**Finding the biaxial strain in the (001) plane at which Ba2HfTiO6 (Pmm2) attains a chosen volume per atom**

At what biaxial strain in the (001) plane does Ba2HfTiO6 (Pmm2) reach a volume per atom of 13.848 Å³, within 0.040 Å³? I addressed this with a series of PBEsol calculations in Quantum ESPRESSO. Calculations can be carried out only at the following settings: -2, -1, 0, +1 and +2 %.

The initial calculation at 0 % resulted in 13.650 Å³.

Given that stretching a crystal usually gives it more volume, and that the value so far was too low, the appropriate next setting was +2 %. At this setting I found 14.018 Å³.

A straight line through the last two runs reaches the target at about +1.1 %. The nearest available setting is +1 %, which gave 13.831 Å³.

With this value inside the tolerance, I stopped the search after three runs in total.